**Finding the biaxial strain in the (100) plane at which GeSnO4 (P2/c) reaches a given volume per atom**

To find the biaxial strain in the (100) plane that gives GeSnO4 (P2/c) a volume per atom of 10.387 Å³ within 0.020 Å³, I ran PET-OMAD-S calculations in UPET 0.3.1. The setup allows runs at -3.6, -2.4, -1.2 and 0 % and at no other settings.

I started at -3.6 %, which gives 10.124 Å³.

The value so far is too low. Since stretching a crystal usually gives it more volume, the next run was -1.2 %, which gave 10.391 Å³.

That is close enough to 10.387 Å³, so no further runs are needed.

By interpolation, the exact target of 10.387 Å³ lies at about -1.24 %.